## Matching a desired longitudinal speed of sound within a set of crystals of space group I4_1/amd

Which of 10 crystals of space group I4_1/amd reaches a longitudinal speed of sound of 8.1 km/s, within 0.1 km/s? To answer this, I computed the longitudinal speed of sound of one candidate at a time with r2SCAN in the unnamed code. For all candidates the mean atomic mass is available beforehand. I list it in the following table.

| candidate | mean atomic mass (u) |
|---|---|
| MnB | 33 |
| TaGaO4 | 52 |
| HfNbC2 | 74 |
| ZrTiC2 | 41 |
| MgCr2O4 | 27 |
| TaBO4 | 43 |
| Si | 28 |
| IrO2 | 75 |
| TaAlO4 | 45 |
| HfO2 | 70 |

I chose candidates using a trend seen in earlier results for crystals of space group I4_1/amd: those with a higher mean atomic mass mostly have a lower longitudinal speed of sound.

I began with TaGaO4 and found a longitudinal speed of sound of 6.9 km/s. With the result too low, I selected MnB, which has a lower mean atomic mass of 33 u. It yielded 8.9 km/s. Drawing a straight line through the two most recent points, I expect the target at a mean atomic mass of roughly 41 u. I therefore calculated ZrTiC2, whose mean atomic mass of 41 u is the closest left, and obtained 9.0 km/s. The result for ZrTiC2 moved away from the target, contrary to the rule of thumb, so the mean atomic mass is evidently not all that matters. I continued the search nonetheless. With the result too high, I selected TaAlO4, which has a higher mean atomic mass of 45 u. It yielded 7.5 km/s. A linear estimate from the last two results places the target near a mean atomic mass of 43 u. The nearest remaining candidate is TaBO4, with 43 u, which gave 8.1 km/s. This crystal is therefore the one I was looking for.